Screening of crystals of space group P2/m for a given density of states near the Fermi level

This search looks for a density of states near the Fermi level of 0.821 states/eV per atom, within 0.020 states/eV per atom, among 9 crystals of space group P2/m. Each candidate is calculated in turn with PBEsol in Quantum ESPRESSO. Structural relaxation preceded these calculations and used PBE.

Each candidate is listed with its known mean atomic mass.

\begin{tabular}{lr}
\hline
candidate & mean atomic mass (u) \\
\hline
CuAu3Sn4 & 141 \\
ZnGaAgAs2 & 79 \\
AgAu3Sn4 & 147 \\
ZnGaHgAs2 & 97 \\
MnCu5 & 62 \\
ZrNb5 & 93 \\
Hf2TiVN4 & 64 \\
FeCoNi & 58 \\
Ti4HCl & 38 \\
\hline
\end{tabular}

Among crystals of space group P2/m, those with a higher mean atomic mass mostly have a lower density of states near the Fermi level, according to earlier results. The search uses this trend.

We compute MnCu5 first and obtain 0.469 states/eV per atom.

The result undershoots. A lower mean atomic mass should help, so we take Ti4HCl (38 u). It returns 0.952 states/eV per atom.

Fitting a straight line to the last two results gives a mean atomic mass of about 45 u. Of the candidates left, FeCoNi lies closest with 58 u. The calculation returns 0.811 states/eV per atom.

It matches 0.821 states/eV per atom within the tolerance. The search ends after three runs.